# How the biaxial strain in the (010) plane must be set to reach the wanted density in TiSe5 (Cmcm)

Which biaxial strain in the (010) plane gives TiSe5 (Cmcm) a density of 4.967 g/cm³, within 0.010 g/cm³? Runs with rev-vdW-DF2 in VASP settle this. We may carry out runs at -1.2, 0, +1.2 and +2.4 % and at no intermediate or additional settings.

At 0 % the result is 5.060 g/cm³. So far the result is too high, and stretching a crystal usually lowers its density. This points to +2.4 %, where we obtain 4.869 g/cm³. A linear estimate from the last two runs puts the target near +1.2 %. We take the closest setting, +1.2 %, and obtain 4.963 g/cm³. This is within the tolerance of the target, so the search ends here.